The aim is to find, among 11 films with (11-20) faces, one with a surface energy of 1.48 J/m², within 0.04 J/m². Candidates are calculated one after another with EAM in LAMMPS. Earlier calculations give the mean nearest-neighbour distance for each candidate, as listed below.

| candidate | crystal structure | film | mean nearest-neighbour distance (Å) |
|---|---|---|---|
| FeNiCu(11-20) | P3m1 | 5.0 Å | 2.4606 |
| TiAlCu(11-20) | P3m1 | 4.2 Å | 2.6528 |
| Ag3Pd(11-20) | P-6m2 | 7.0 Å | 2.7402 |
| CoNiPt(11-20) | P3m1 | 6.5 Å | 2.4965 |
| Cu3Au(11-20) | R-3m | 4.0 Å | 2.4952 |
| Ti2TaW3(11-20) | P3m1 | 4.5 Å | 2.7520 |
| Al3Ag(11-20) | P-6m2 | 10.1 Å | 2.7719 |
| FeCo(11-20) | R-3m | 3.8 Å | 2.4420 |
| CoCuAg(11-20) | P3m1 | 6.6 Å | 2.5108 |
| TiAl4(11-20) | R-3m | 4.4 Å | 2.7361 |
| AlCu(11-20) | WC type | 12.4 Å | 2.5565 |

Previous results for films with (11-20) faces suggest a link: a larger mean nearest-neighbour distance mostly comes with a lower surface energy. The choice of candidates follows this. For a start, Al3Ag(11-20) is taken. Its surface energy is 1.08 J/m². The result is below the target. A crystal with a smaller mean nearest-neighbour distance is next, TiAlCu(11-20) at 2.6528 Å, and it gives 1.47 J/m². That matches the target of 1.48 J/m², so this is the crystal sought. The search stops here.